# Crystals of two elements screened for a given band gap

The question was which of 12 crystals of two elements would give a band gap of 0.90 eV, with a tolerance of 0.20 eV. Candidates were calculated one after the other with LDA+U in VASP. For each candidate, the mean nearest-neighbour distance was available from previous calculations. These values are listed here.

| candidate | structure | mean nearest-neighbour distance (Å) |
|---|---|---|
| Y2O3 | P-3m1 | 2.24 |
| MgO | rock salt | 2.08 |
| GdSb | rock salt | 3.06 |
| SiO2 | P4_2/mnm | 1.76 |
| MgIn3 | Cu3Au type | 3.19 |
| VCl2 | CdI2 type | 2.47 |
| Sc2O3 | P-3m1 | 2.08 |
| CdS | wurtzite | 2.50 |
| CdO | rock salt | 2.33 |
| La2O3 | P-3m1 | 2.40 |
| NiO | R-3m | 2.02 |
| In2O3 | P-3m1 | 2.14 |

For crystals of two elements, earlier results had shown that the mean nearest-neighbour distance and the band gap mostly moved in opposite directions, with a larger mean nearest-neighbour distance giving a smaller band gap. We relied on this when choosing.

SiO2 was taken first, and its band gap came out at 5.67 eV. The result was above the target, and we moved to a larger mean nearest-neighbour distance with CdS (2.50 Å), which gave 1.03 eV. This was the crystal we had been looking for, and the search ended there.